Using PET-OMat-S in UPET 0.3.1, I searched for the biaxial strain in the (0001) plane at which the calculated density of NiRu (P3m1) equals 10.485 g/cm³ to within 0.020 g/cm³. Calculations can be carried out only at the following settings: -1.6, -0.8, 0, +0.8 and +1.6 %.

I began at -1.6 % and obtained 10.857 g/cm³. The value obtained so far was too high. Since stretching a crystal usually lowers its density, I chose -0.8 % as the next setting, which gave 10.730 g/cm³. A straight line through the last two runs reaches the target at about +0.74 %. The nearest available setting is +0.8 %, which gave 10.486 g/cm³. The result agrees with the target within the tolerance, and the search was complete after three runs.